**Lattice parameter b of CuScO2 (R-3m) as a function of share of Sc replaced by In**

The share of Sc replaced by In at which the lattice parameter b of CuScO2 (R-3m) reaches 3.17 Å, within 0.01 Å, is sought by calculations with LDA in CP2K 2026.2. Runs are restricted to 0, 33.3, 66.7 and 100 %.

The search is started at 66.7 %, where 3.26 Å is obtained. The value exceeds the target. Since the direction is not known from a single run, a second run is made at 33.3 %, giving 3.21 Å.

A linear estimate from the last two runs places the target at about 7 %. The run is made at 0 %, the nearest available setting, and gives 3.17 Å. With this, 3.17 Å is reached within the tolerance, and no further setting is tried.